La3YO6 (Pm): finding the share of La replaced by Lu that gives the wanted lattice parameter a

At what share of La replaced by Lu does the lattice parameter a of La3YO6 (Pm) reach 5.73 Å, within 0.01 Å? We answer this with PBEsol calculations in the unnamed code. The calculations can be done at 0, 33.3, 66.7 and 100 %. No other settings are available.

Our first setting is 33.3 %. It gives 5.83 Å.

We are above the target, but one run gives no direction. The second run, at 100 %, gives 5.73 Å.

That falls within the tolerance. We are done after two runs.